At which biaxial strain in the (001) plane does the mean nearest-neighbour distance of MgSc4ZnSe8 (F-43m) reach 2.5483 Å, within 0.0004 Å? Calculations with PBEsol in Quantum ESPRESSO answer this. Only the values -0.5, 0, +0.5 and +1 % can be sampled in the calculations.

We start at 0 %. The result is 2.5460 Å. The value so far is too low. We know that stretching a crystal usually moves its atoms apart. The next run therefore used +0.5 %. It gave 2.5481 Å. This result lies close enough to the target of 2.5483 Å. The search stops after two runs.